The question was at which biaxial strain in the (001) plane the mean nearest-neighbour distance of ScHf3Ti4Si8 (Pm) came to 2.5322 Å, within 0.0010 Å. This was answered by PBEsol calculations in the unnamed code. Only the settings 0, +0.8, +1.6 and +2.4 % were available for runs.

Started at 0 %. Result: 2.5123 Å. Since the value was too low and stretching a crystal usually moves its atoms apart, the setting was moved to +0.8 %. That run gave 2.5213 Å. A straight line through the last two runs reached the target at about +1.77 %. The nearest available setting was +1.6 %, which gave 2.5289 Å. Since the last step had not gone far enough, the next run went further, to +2.4 %, and gave 2.5362 Å. The search ended without a match. The target, 2.5322 Å, lay between the results for +1.6 % and +2.4 %, two neighbouring settings, yet both missed it by more than the tolerance. +1.6 % came closest at 2.5289 Å. Linear interpolation put the target at roughly +1.96 %.